**Finding the strain along a shortest lattice vector under uniaxial stress that gives GeSnO4 (single layer) a desired band gap**

The question here is at which strain along a shortest lattice vector under uniaxial stress the band gap of GeSnO4 (single layer) reaches 4.75 eV, within 0.02 eV. Calculations with HSE06 in VASP are used to answer it. Before these calculations, all structures were relaxed with PBEsol. Calculations are available only at the following settings: -1.6, -0.8, 0, +0.8 and +1.6 %.

Starting at 0 %, the result is 4.68 eV. Being below the target, this result calls for a second run to find the trend. At -0.8 % we obtain 4.76 eV. Since this agrees with 4.75 eV within the tolerance, the search is complete after two runs. Exactly 4.75 eV would correspond, by interpolation between the runs, to about -0.700 %.